Searching crystals that contain lead for a target shear modulus

We now ask which of 17 crystals that contain lead has a shear modulus of 18.3 GPa, within 2.0 GPa, calculating the shear modulus for one candidate at a time with SevenNet-l3i5 in SevenNet 0.13.0.

Earlier calculations provide the mean nearest-neighbour distance for each of the candidates, and we collect these values in the table that follows.

| candidate | structure | mean nearest-neighbour distance (Å) |
|---|---|---|
| TaPb2BiS6 | C2/m | 2.572 |
| YTaPb2S6 | C2/m | 2.573 |
| HfTiPb2O6 | P4mm | 2.060 |
| ZrSi2PbO8 | Pmmm | 1.901 |
| SrZr2PbO6 | Pmm2 | 2.170 |
| SrZrHfPbO6 | Pm | 2.163 |
| VPbSeO2 | P4/mmm | 2.265 |
| SiGePb2O8 | Pmmm | 1.910 |
| CdPbSeS | P4/mmm | 2.907 |
| NaYPb2O6 | P4/mmm | 2.276 |
| MgPbTeSe | R3m | 2.949 |
| HfRuPb2O6 | C2/m | 2.138 |
| TiSnPb2O6 | Pmm2 | 2.071 |
| GePb5Se2S4 | C2/m | 2.931 |
| Sr2HfPbO6 | P4/mmm | 2.256 |
| Sr2RuPbO6 | P4/mmm | 2.185 |
| Mn3GaCo3Pb | P4mm | 2.487 |

For crystals that contain lead, earlier results suggest that the mean nearest-neighbour distance and the shear modulus tend to move in opposite directions: a larger mean nearest-neighbour distance mostly comes with a lower shear modulus. This helps us choose among the candidates.

1. Our first choice is Sr2HfPbO6, for which we obtain 72.9 GPa.
2. This is too high, so a crystal with a larger mean nearest-neighbour distance is chosen next: GePb5Se2S4, with a mean nearest-neighbour distance of 2.931 Å. It gives 25.1 GPa.
3. Since the result is too high, MgPbTeSe comes next. Its mean nearest-neighbour distance of 2.949 Å is larger. The calculation gives 19.5 GPa.

This crystal thus meets the target of 18.3 GPa within the tolerance, and the search is complete after three runs.